We search 9 crystals that contain nitrogen for a Debye temperature of 737.97 K. The tolerance is 20.00 K. Candidates are calculated one at a time with PET-OMAD-S in UPET 0.3.1.

Each candidate's mean atomic mass is known in advance, as follows:

```
candidate	structure	mean atomic mass (u)
LaSc6AlN8	C2/m	34
AlIn2N3	P3m1	50
Ta5MoN6	Pmm2	90
Sc3HfN4	Pm-3m	46
Zr2MoN3	P-3m1	53
TiN	rock salt	31
Ga6As5N	P31m	67
MgAl4GeN6	Cm	24
Zr4As3N	Pm-3m	75
```

Earlier results for crystals that contain nitrogen show a trend. Those with a higher mean atomic mass mostly have a lower Debye temperature. We use this to guide the choice. We start with MgAl4GeN6. The result is 789.95 K. Above the target, so we move to a higher mean atomic mass. TiN (31 u) yields 862.47 K. The rule of thumb does not hold for TiN. Its result moved away from the target. Clearly, the mean atomic mass is not the only factor. We are above the target. We pick a crystal with a higher mean atomic mass. That is Sc3HfN4, with 46 u, and it gives 743.78 K. This is the crystal we were looking for. Its result matches the target, 737.97 K.